Density of Ta2NbC3 (P-3m1) as a function of pressure

The target is a density of 12.296 g/cm³ for Ta2NbC3 (P-3m1), with a tolerance of 0.010 g/cm³. The setting varied is pressure, and each point is calculated with PET-MAD-S 1.6 in UPET. Runs are restricted to 0, 1.5, 3 and 6 GPa, with no intermediate settings possible.

The search begins at 0 GPa, with a result of 12.153 g/cm³. The current value is too low. It is known that pressure raises the density. Accordingly, 3 GPa comes next and yields 12.303 g/cm³.

This is within the tolerance, so the search ends after two runs. Between the runs, interpolation gives about 2.86 GPa for exactly 12.296 g/cm³.